Selecting a crystal by its minimum optical phonon frequency from among crystals with the Heusler structure

The task is to find, among 10 crystals with the Heusler structure, a crystal with a minimum optical phonon frequency of 150.39 cm⁻¹, within 2.00 cm⁻¹. Candidates are calculated one after another with EAM in LAMMPS.

Each candidate's mean atomic mass is available beforehand and is shown in the table.

```
candidate  mean atomic mass (u)
TiNi2Pt                      90
FePd2Pt                     116
TiTaMo2                     105
Ta2CoMo                     129
CuAgAu2                     141
FeCoNi2                      58
FeCoPd2                      82
CoAg2Pb                     120
AlCu2Au                      88
TaFe2W                      119
```

Among crystals with the Heusler structure, a higher mean atomic mass has mostly been found together with a lower minimum optical phonon frequency in earlier results. The search makes use of this.

The calculation for FeCoNi2, the first candidate, yields 214.97 cm⁻¹. Since the value lies above the target, TiTaMo2 follows, with its higher mean atomic mass of 105 u. It yields 151.04 cm⁻¹. Since this is within the tolerance, this crystal is the one that was looked for.